**Finding the share of S replaced by Se that sets the formation energy of Li2GeS3 (Cc)**

This search looks for the share of S replaced by Se at which the formation energy of Li2GeS3 (Cc) comes to -1.0611 eV/atom, within 0.0070 eV/atom. Each run uses PET-MAD-S 1.6 in UPET. Only the values 0, 33.3, 66.7, 83.3 and 100 % can be sampled in the calculations.

At 83.3 %, the first run gives -0.9249 eV/atom. The result is above the target. A single run cannot show the direction, so the next run is at 100 %. It gives -0.9111 eV/atom. That step went the wrong way. Turning back, the run at 66.7 % gives -0.9412 eV/atom.

The last change helped but fell short. At 33.3 %, further along, the result is -0.9994 eV/atom. The direction was right, but the step was too small. A run further on, at 0 %, gives -1.0589 eV/atom. This is within the tolerance of the target. The search ends here.

The table below lists all runs in the order in which they were made.

```
share replaced (%)  formation energy (eV/atom)
83.3                                   -0.9249
100                                    -0.9111
66.7                                   -0.9412
33.3                                   -0.9994
0                                      -1.0589
```